**Search among crystals of three elements for a target density**

Sought: a crystal among 11 crystals of three elements whose density is 3.6 g/cm³, within 0.2 g/cm³. The density is obtained with PBEsol in the unnamed code, for one candidate at a time. The following table gives the known mean atomic mass of each candidate.

| candidate | mean atomic mass (u) |
|---|---|
| Al4Ni3Cu (Cmmm) | 43.4 |
| HfSiO4 (C2) | 45.1 |
| ScTaO4 (Cmmm) | 48.3 |
| MgVS2 (C2/m) | 34.8 |
| HfGeN2 (R3m) | 69.8 |
| BeSnP2 (I-42d) | 47.4 |
| Pd3Rh5Mo (Imm2) | 103.3 |
| Ge2As2O (Cmc2_1) | 62.2 |
| La3AlO (Pm-3m) | 91.9 |
| ScAgSn (P-62m) | 90.5 |
| LiAg2Sn (P4/mmm) | 85.3 |

In the earlier results for crystals of three elements, the density was mostly higher for crystals whose mean atomic mass is higher. This trend guided the order in which candidates were examined. First, Ge2As2O is calculated, giving a density of 4.9 g/cm³. The last value lies above the target. Moving to a lower mean atomic mass, ScTaO4 (48.3 u) is calculated, and 6.8 g/cm³ is obtained. For ScTaO4, the value moves away from the target, which shows that the mean atomic mass is not the only factor. The search is continued nonetheless. A crystal with a lower mean atomic mass is required, as the last value is too high. MgVS2, whose mean atomic mass is 34.8 u, yields 3.6 g/cm³. The target of 3.6 g/cm³ is matched within the tolerance by this crystal, and the search was closed after three runs.